The formation energy of 12 crystals of 5 elements is calculated one by one with PBEsol in SIESTA until one comes to -1.69 eV/atom within 0.10 eV/atom. The table lists the volume per atom of every candidate, taken from earlier calculations.

\begin{tabular}{lrr}
\hline
candidate & structure & volume per atom (Å³) \\
\hline
HfCu2HgSeS3 & Cm & 21.58 \\
SrLaNbZnO6 & F-43m & 12.65 \\
ScZr2HfCu4Si8 & I4mm & 15.05 \\
Ni2PtRuSi2Ge2 & P1 & 13.79 \\
SrLaTaZnO6 & F-43m & 12.66 \\
Li8H6BrClO6 & Pm & 11.37 \\
ScAlGaInO6 & R3 & 10.51 \\
CsRbInAgI6 & F-43m & 39.45 \\
Zr2HfTiNbN5 & Imm2 & 11.06 \\
ScZr3HfAlN2 & P3m1 & 16.85 \\
CaCdAg4I2N2 & I4/mmm & 19.40 \\
NaSrLiGeS4 & I-4 & 21.76 \\
\hline
\end{tabular}

Among crystals of 5 elements, a larger volume per atom has mostly gone with a higher formation energy in earlier results. The choice of the next candidate relies on this, within crystals of 5 elements only.

The first candidate is Zr2HfTiNbN5, with a formation energy of -2.00 eV/atom. Too low: the search moves to a larger volume per atom, choosing Ni2PtRuSi2Ge2 (13.79 Å³). The result is -0.48 eV/atom. The last two results, joined by a straight line, point to a volume per atom of about 11.62 Å³. Of the remaining crystals, Li8H6BrClO6 (11.37 Å³) is nearest, with -1.68 eV/atom. The value lies within the tolerance, so this crystal is the answer to the search.